The question is: what biaxial strain in the (001) plane brings the band gap of PdH12C12N2Cl4 (P-1) to 1.034 eV, to within 0.005 eV? The calculations use LDA in VASP. Before these calculations, the structures had been relaxed with HSE06+D3, which is a different method. For this question, the set of allowed settings is fixed: -1, -0.5, 0, +0.5 and +1 %.

Starting at −1 %, the calculation gives 1.120 eV. The result of the first run, made at the edge of the range of settings, was above the target. This leaves settings on one side only. Of these, 0 % is run next, with the result 1.077 eV. A straight line through the last two runs reaches the target at about +1.00 %. The nearest available setting is +1 %, and it gives 1.021 eV.

The results at 0 % and +1 % enclose the target. A run at +0.5 %, between them, gives 1.037 eV. No further runs are needed, because this value is within the tolerance. In total, the search took four runs. Exactly 1.034 eV would lie at about +0.594 %, by interpolation between the runs.